# Finding the pressure that gives BeO (wurtzite) a chosen Poisson's ratio

We want the pressure that brings the Poisson's ratio of BeO (wurtzite) to 0.215, to within 0.001. Calculations with PBEsol in Quantum ESPRESSO are used to find it. The workflow can run calculations only at 0, 3, 6 and 12 GPa.

At 12 GPa, the first calculation gives 0.244. The first run used the setting at one end of the available range, and its result was too high. That leaves only the settings on one side, so the workflow moves on to 6 GPa, which gives 0.230. A straight line through the last two runs reaches the target at about -0.4 GPa. The nearest setting available is 0 GPa, which gives 0.215. That is close enough to 0.215 to fall within the tolerance, and the search stops after three runs.

Here is the full list of runs, kept in the same order as they were made.

```json
[
  {"pressure (GPa)": 12, "Poisson's ratio": 0.244},
  {"pressure (GPa)": 6, "Poisson's ratio": 0.230},
  {"pressure (GPa)": 0, "Poisson's ratio": 0.215}
]
```